# Matching a target effective electron mass within a set of crystals that contain mercury

We want to find, among 9 crystals that contain mercury, one with an effective electron mass of 0.10 mₑ (within 0.01 mₑ). Each candidate is calculated in turn using PBEsol in the unnamed code.

Earlier calculations give the band gap for every candidate, listed below.

```
candidate            band gap (eV)
Zn3Hg2SeS4 (I-4m2)            0.31
MgHgS2 (Cm)                   1.06
Zn3Hg2S5 (R3m)                0.30
MgCdHg3S5 (Imm2)              0.34
Zn2HgSe3 (P1)                 0.30
Li2HgSiSe4 (Ama2)             1.13
Mg2ZnHgS4 (Cm)                1.21
MgHgTe2 (I-42d)               0.78
MgZnCd6Hg2Se10 (P1)           0.33
```

In crystals that contain mercury, the band gap and effective electron mass have tended to move together in earlier results: a larger band gap mostly means a larger effective electron mass. That guides the search. The first candidate, MgZnCd6Hg2Se10, gives 0.04 mₑ. Since the result is too low, I moved to a crystal with a larger band gap, namely MgHgTe2 (0.78 eV), which gives 0.08 mₑ. A straight line through the last two results puts the target at a band gap of about 1.01 eV. Of the remaining candidates, MgHgS2 is closest, at 1.06 eV, and it gives 0.16 mₑ. At this point there is nothing left to try. The rule we used, together with the values already in hand, puts the band gap of the wanted crystal between 0.78 eV and 1.06 eV, with 0.10 mₑ as the aim. None of the untried candidates has a value in that range. For reference, MgHgTe2 came closest at 0.08 mₑ.